**Finding the strain along [110] under uniaxial stress that gives Ba4Sb2O (I4/mmm) a set transverse strain**

At which strain along [110] under uniaxial stress would the transverse strain of Ba4Sb2O (I4/mmm) come to 0.8 %, within 0.1 %? We answered this with MACE-MPA-0 runs in MACE 0.3.16. The search was limited to the settings for which runs were possible, namely -3, -1.5, +1.5 and +3 %.

At +3 %, the first result was -0.7 %. The value was too low. Since a crystal that is stretched in one direction usually shrinks across it, the next run used +1.5 %, which gave -0.4 %.

A straight line through the last two runs reached the target at about -4.5 %. The nearest available setting was -3 %, which gave 0.8 %. It was within the tolerance, so the search stopped there.